### Search among crystals that contain oxygen for a given maximum atomic spin moment

Search among 11 crystals that contain oxygen for a maximum atomic spin moment of 0.970 μB, tolerance 0.040 μB. Each candidate run separately with r2SCAN+D3(BJ) in the unnamed code. Earlier calculations give the mean nearest-neighbour distance of each candidate. They are listed below.

| candidate | structure | mean nearest-neighbour distance (Å) |
|---|---|---|
| Sr3ZrRuO7 | I4mm | 2.14 |
| Ca2AlRuO6 | Fm-3m | 2.03 |
| VMoO5 | P4/n | 1.72 |
| GaInCuO4 | R3m | 1.96 |
| BaCaAlRuO6 | F-43m | 2.08 |
| Ba2AlRuO6 | Fm-3m | 2.12 |
| NaTiWO4 | P3m1 | 2.06 |
| Sm2Hf2O7 | Fd-3m | 2.13 |
| YV3O6 | R3 | 1.99 |
| ZrHfNbVO8 | I-4 | 1.95 |
| VO2 | P4_2/mnm | 1.91 |

Among crystals that contain oxygen, earlier results link a larger mean nearest-neighbour distance to a larger maximum atomic spin moment in most cases. The choice follows this.

1. First calculation, Sm2Hf2O7: 4.945 μB.
2. Too high. Next comes VMoO5, whose mean nearest-neighbour distance is smaller at 1.72 Å. Its result is 0.649 μB.
3. Under target, so larger mean nearest-neighbour distance next. Candidate VO2, mean nearest-neighbour distance 1.91 Å. Result: 0.955 μB.

That matches the target of 0.970 μB. This is the crystal we looked for.